Our task concerns CaGaGeH (P3m1). We look for the share of Ca replaced by Sr at which its density is 5.17 g/cm³, within 0.03 g/cm³. The calculations use PBEsol and run in the unnamed plane-wave code. Only the following settings can be chosen for a run: 0, 33.3, 66.7 and 100 %.

At 0 %, the first calculation yields 4.49 g/cm³. A result that is too low at the outermost setting leaves only one direction open. The subsequent run therefore used 33.3 %, for which the value was 4.73 g/cm³.

Let us use a straight line through the last two results. It suggests about 94 %. The closest setting we can run is 100 %. The result there is 5.17 g/cm³. That is what we wanted. The target of 5.17 g/cm³ is reached within the tolerance, and the search ends after three runs.

Here are all the runs from this text, one per row, in the order they were made.

```
share replaced (%)  density (g/cm³)
0                              4.49
33.3                           4.73
100                            5.17
```